**Which pressure gives the target minimum direct gap in AlGa2B3N6 (R3)**

Runs in Quantum ESPRESSO with rev-vdW-DF2 are used to find the pressure at which the minimum direct gap of AlGa2B3N6 (R3) comes to 1.69 eV, to within 0.05 eV. Runs are possible only at 0, 1.5, 3 and 6 GPa.

A first run is made at 0 GPa. It gives 2.22 eV.

3 GPa comes next and gives 1.69 eV. The opening run, made at the end of the range, came out too high, which left only one direction to search. That meets the target of 1.69 eV within the tolerance, so no further runs are needed.